Here are 10 bismuth-doped crystals. We want one whose change in volume per atom comes to 0.8 %, within 0.1 %. Candidates are calculated one after another with PBE in GPAW. For each candidate, the distance to the site's neighbours comes from earlier calculations. They are listed below.

| candidate | crystal structure | defect | mean distance to neighbours (Å) |
|---|---|---|---|
| Sr2TiSnO6 | I4/m | Bi-doped, cell of 40 atoms | 2.182 |
| CaSi2 | CdI2 type | Bi-doped, cell of 27 atoms | 2.707 |
| Sn2SeS3 | Ima2 | Bi-doped, cell of 24 atoms | 3.092 |
| Be4Se3S | P-43m | Bi-doped, cell of 32 atoms | 2.456 |
| Si4Ge3C | Amm2 | Bi-doped, cell of 32 atoms | 2.722 |
| HfGeO4 | P6_3mc | Bi-doped, cell of 36 atoms | 2.090 |
| MgHfAl2O6 | Imm2 | Bi-doped, cell of 40 atoms | 2.473 |
| Mg8SiGe3 | Pm-3m | Bi-doped, cell of 24 atoms | 2.909 |
| ZnHgTeS | R3m | Bi-doped, cell of 28 atoms | 2.727 |
| Si7Ge5C2 | R3m | Bi-doped, cell of 42 atoms | 2.615 |

Past calculations on bismuth-doped crystals point to a trend. A larger distance to the site's neighbours mostly comes with a smaller change in volume per atom. This guides the choice of candidates.

1. Starting with Bi-doped MgHfAl2O6, we get 2.9 %.
2. That is too high, so the next candidate should have a larger distance to the site's neighbours. The choice is Bi-doped Sn2SeS3, whose distance to the site's neighbours is 3.092 Å. It gives 0.8 %.

This crystal is the one the search was looking for.